# Picking a crystal from crystals that contain magnesium by its density

Which of 13 crystals that contain magnesium has a density of 4.997 g/cm³, within 0.200 g/cm³? To find out, the density is calculated with SevenNet-l3i5 in SevenNet 0.13.0, one candidate at a time. What is known beforehand is the mean atomic mass of each crystal, listed in the table below.

| candidate | structure | mean atomic mass (u) |
|---|---|---|
| LaMg | CsCl type | 81.61 |
| Mg4GeSnSe4O4 | Cm | 47.75 |
| RbYMg4Sb4 | P2/m | 75.86 |
| LiMg14BiO16 | P4/mmm | 25.38 |
| MgZn3Te4 | P-43m | 91.36 |
| Li2Mg | Cmcm | 12.73 |
| Sr3MgNb2O9 | P-3m1 | 41.13 |
| Mg2Co | P6_222 | 35.85 |
| Mg7Ti | P-6m2 | 27.25 |
| MgIn3 | P4/mmm | 92.19 |
| Mg3Au8Pd | P-4m2 | 146.26 |
| Mg2GeSnO4 | Pm | 37.99 |
| Mg14CdSb | P-6m2 | 35.90 |

Among crystals that contain magnesium, the mean atomic mass and the density tend to rise together in earlier results, so a higher mean atomic mass points to a higher density. This helps decide where to look. The search starts with Mg3Au8Pd, which gives 12.376 g/cm³. That is too high, so the next candidate should have a lower mean atomic mass: Sr3MgNb2O9, with 41.13 u. It gives 5.109 g/cm³. This is within the tolerance of the target value, so this crystal is the answer.